The question was which of 10 crystals of space group C222 had a formation energy of 0.193 eV/atom, within 0.030 eV/atom. We calculated the formation energy one candidate at a time, with PBE in VASP 6.6.1.

For every candidate the mean atomic mass was on hand from the start, listed in the table below.

| candidate | mean atomic mass (u) |
|---|---|
| ZrTi3O8 | 30.23 |
| Zn6Te4SeS | 84.48 |
| Ti2Si3Ge | 42.10 |
| Hf2CoRu3Si4 | 83.15 |
| V2Cl | 45.78 |
| Zr8FeCo3 | 80.20 |
| MnMoSn2Pb2 | 133.78 |
| PdPtSn8 | 125.12 |
| Ta2WSi6 | 79.36 |
| AuSn8Sb | 126.84 |

The choice was guided by earlier results for crystals of space group C222, where those with a higher mean atomic mass mostly also had a higher formation energy.

We started with Ta2WSi6, which gave -0.400 eV/atom. The value was too low. Next came Zn6Te4SeS, a crystal with a higher mean atomic mass (84.48 u), and it gave -0.528 eV/atom. The result for Zn6Te4SeS moved away from the target, against the rule of thumb, so mean atomic mass was not all that mattered. We went on with the search. With the result below the target, we chose PdPtSn8, which had a higher mean atomic mass at 125.12 u, and got -0.264 eV/atom. With the result below the target, we chose MnMoSn2Pb2, which had a higher mean atomic mass at 133.78 u, and got 0.183 eV/atom. That matched 0.193 eV/atom, which made this the crystal we had been after.